### Effect of strain along [1-100] under uniaxial stress on the band gap of GaIn3Se4 (P3m1)

At what strain along [1-100] under uniaxial stress does the band gap of GaIn3Se4 (P3m1) come to 0.791 eV, within 0.008 eV? Calculations with r2SCAN+D4 in VASP answer this. Structural relaxation preceded the calculations and was done with PBE+D3(BJ). The computed data cover only the settings -0.75, 0, +0.75 and +1.5 %.

At +0.75 % the result is 0.683 eV. As the value is too low and the trend unknown, a second run at -0.75 % yields 0.787 eV. The target of 0.791 eV is thus met within the tolerance.